# Screening crystals that contain aluminium for a target minimum direct gap

Calculations with evGW0@r2SCAN in VASP, one candidate at a time, look for a minimum direct gap of 4.1 eV within 0.1 eV among 9 crystals that contain aluminium. Crystal structures relaxed with r2SCAN before these calculations.

Candidates and their known mean atomic mass:

```
candidate           mean atomic mass (u)
AlCuSe2 (I-42d)                    62.12
LaYAl2O6 (P4/mmm)                  37.78
Sc2AlGaN4 (I-4)                    30.33
Al3In2As4P (Imm2)                  64.12
AlGaIn2Te4 (I-42m)                104.59
AlGa2In2As5 (R3m)                  77.07
AlInBP3 (Cm)                       40.92
ScAl3C3 (P6_3/mmc)                 23.13
LaAl2BiO6 (P-3m1)                  49.78
```

Previous results for crystals that contain aluminium mostly pair a higher mean atomic mass with a smaller minimum direct gap, and candidates are chosen accordingly.

First candidate: LaYAl2O6, 5.5 eV.

The result is too high, which points to a higher mean atomic mass. The next candidate is therefore AlCuSe2, with a mean atomic mass of 62.12 u, and it gives 2.0 eV.

Linear estimate for mean atomic mass: about 47.52 u. Next LaAl2BiO6, the nearest remaining at 49.78 u: 4.1 eV.

Close enough to 4.1 eV, so this is the crystal sought.